**Which of the crystals of three elements has the wanted mean nearest-neighbour distance**

Here the question is which of 10 crystals of three elements gives a mean nearest-neighbour distance of 1.885 Å. A deviation of 0.030 Å is allowed. The mean nearest-neighbour distance is calculated candidate by candidate, using r2SCAN in VASP. Each candidate comes with a known mean atomic mass. The values are listed here.

| candidate | mean atomic mass (u) |
|---|---|
| ZrCuGe2 (P4/nmm) | 75 |
| SnSiO4 (P6_3) | 35 |
| Al3Sb2As (Imm2) | 67 |
| SiGe2C3 (P3m1) | 35 |
| Nb2AsP (Pmm2) | 73 |
| Zr2Si3Ge (C2) | 57 |
| TiVGe2 (Pmmm) | 61 |
| W2MoO9 (P4/mmm) | 51 |
| InAg3O2 (Pmma) | 78 |
| Al4Sb3As (Pmm2) | 69 |

For crystals of three elements, earlier results link two properties. When the mean atomic mass is higher, the mean nearest-neighbour distance is mostly larger. The search follows this trend. The search begins with Al3Sb2As. The mean nearest-neighbour distance is 2.538 Å. The value is too high. The next crystal, SiGe2C3, has a lower mean atomic mass: 35 u. It gives 1.816 Å. The result is below the target. A crystal with a higher mean atomic mass is needed. W2MoO9 has a mean atomic mass of 51 u, and it gives 1.900 Å. The value lies within the tolerance. The crystal we wanted has been found.